## Tuning the density of Ti3Al (P6_3/mmc) through the pressure

The aim of this part of the work was to locate the pressure for which the density of Ti3Al (P6_3/mmc) equals 4.45 g/cm³ within a tolerance of 0.01 g/cm³. The calculations were carried out with PBEsol in VASP 6.6.1. Since runs are possible only at 0, 1.5, 3 and 4.5 GPa, the answer is restricted to these values.

At 3 GPa, the initial run gives 4.51 g/cm³. It is known that pressure raises the density. As the current result was too high, this pointed to 1.5 GPa as the next setting, and the run there gave 4.45 g/cm³. The result is thus within the tolerance, and the search concluded after two runs in total.